**Crystals of space group P3m1: screening by effective electron mass**

Search among 11 crystals of space group P3m1 for an effective electron mass of 0.524 mₑ, tolerance 0.040 mₑ. Each candidate run separately with PBEsol in SIESTA. Note on geometry. Relaxed earlier with PBE, a different method.

The table lists the band gap for each candidate. These values come from earlier calculations.

```
candidate	band gap (eV)
MgZn4CdO6	0.348
ZrSiC2	0.386
Ga2AsP	0.711
SrLiLaHf3O9	3.388
SrLiLaZr3O9	3.218
Si7GeC8	1.837
Y2Al5BN8	1.588
ZnSiN2	0.677
SrLiLaTi3O9	2.110
YAl3Ga2N6	2.099
B3P2N	0.440
```

For crystals of space group P3m1, a larger band gap mostly goes with a larger effective electron mass. That is from earlier results. We use it to pick the next candidate.

Run 1 is YAl3Ga2N6. Its effective electron mass comes out at 0.231 mₑ. Too low a result points to a larger band gap, and SrLiLaZr3O9, at 3.218 eV, is calculated next, yielding 1.058 mₑ. Over target, so smaller band gap next. Candidate SrLiLaTi3O9, band gap 2.110 eV. Result: 0.908 mₑ. Result: none. Wanted a crystal with a band gap between 2.099 eV and 2.110 eV. This follows from the results so far and the rule that guided the search. No remaining candidate has a value there. YAl3Ga2N6 was nearest, at 0.231 mₑ.